**Target density of SiGe3 (P-4m2): scan over pressure**

We searched for the pressure that brought the density of SiGe3 (P-4m2) to 4.755 g/cm³, within 0.020 g/cm³, using Tersoff calculations in LAMMPS. Runs could be carried out only at 0, 2, 4, 6 and 8 GPa.

The first run, at 6 GPa, gave 4.965 g/cm³.

The value at that point was too high. Since pressure raises the density, the next run used 2 GPa, which gave 4.766 g/cm³.

This met the requirement, and no further runs were made.